Reaching a wanted lattice parameter c in LuAuSn (P6_3mc): a scan of the pressure

At which pressure does the lattice parameter c of LuAuSn (P6_3mc) come to 7.012 Å, within 0.010 Å? This is answered with calculations using PBEsol in GPAW 26.7.0. The choice is limited to 0, 1.5, 3, 4.5 and 6 GPa, because runs were possible only at these settings.

The first run, at 0 GPa, gives 7.231 Å.

Up to this point the value was too high. It is known that pressure usually shortens the lattice parameters, so the search moved to 3 GPa and obtained 7.113 Å.

A linear estimate from the last two runs puts the target at about 5.6 GPa, so the next run is at 6 GPa, the nearest setting available. It gives 7.009 Å.

This is within the tolerance, so the search ended after three runs.